Among 12 crystals that contain silicon, a crystal with a density of 7.607 g/cm³, to within 0.200 g/cm³, was sought. Candidates were calculated one after another with PET-OMat-S, using UPET. For all candidates, the mean atomic mass was available beforehand. The values are listed below.

```
candidate,mean atomic mass (u)
TiVSi2 (Pmm2),39
BaScInSi2 (Cmmm),71
PdIr3Si3Ge (Pm),105
Si4GeSnPbC5 (Cm),48
MoSiGe (Cmcm),66
Si5Ge2 (R3m),41
Co3PtSi2Ge2 (Pm),72
Co2Pd2SiGe (P-6m2),72
NbVW2Si4Ge4 (Pmmm),76
Ni2PdSi4Ge (Pm),51
CaFeSi2O6 (C2/c),25
SiSn3C4 (P-43m),54
```

Among crystals that contain silicon, a higher mean atomic mass had been found mostly to go with a higher density in earlier results. The search made use of this trend. Co2Pd2SiGe was calculated first, and its density was found to be 9.031 g/cm³. Being too high, the result led to the choice of MoSiGe, a crystal with a lower mean atomic mass of 66 u, which yielded 7.536 g/cm³. The search concluded with MoSiGe, whose value of 7.536 g/cm³ met the target.